Among 11 crystals of space group R3m, I searched for one whose mean nearest-neighbour distance equals 2.52 Å to within 0.02 Å, using PBEsol calculations in Quantum ESPRESSO 7.5, one candidate at a time. The mean atomic mass of each candidate is already known and is listed in the following table.

| candidate | mean atomic mass (u) |
|---|---|
| Ca2AuN | 72.78 |
| Zn5Se4S | 67.48 |
| GaIn4N5 | 59.90 |
| LiAlTe2 | 72.28 |
| Si9Sn5 | 60.45 |
| TiNbCN | 41.70 |
| AlCdAsSe | 73.32 |
| Hg2AsI | 150.75 |
| Si3Pb2C5 | 55.87 |
| CdSnS2 | 73.81 |
| AlAuN2 | 62.99 |

Earlier results for crystals of space group R3m show that those with a higher mean atomic mass mostly have a larger mean nearest-neighbour distance. I used this to guide the choice of the next candidate.

For the first candidate, Hg2AsI, the calculation gives 2.67 Å. The value is above the target. Moving to a lower mean atomic mass, I calculated AlCdAsSe, whose mean atomic mass is 73.32 u, and found 2.48 Å. The value is below the target. Moving to a higher mean atomic mass, I calculated CdSnS2, whose mean atomic mass is 73.81 u, and found 2.57 Å. The closest value I obtained was 2.48 Å, for AlCdAsSe. Taken together with the rule used to guide the search, the results so far place the mean atomic mass of the wanted crystal between 73.32 u and 73.81 u. Because none of the remaining untried candidates lies in that window, the search ends here without a match.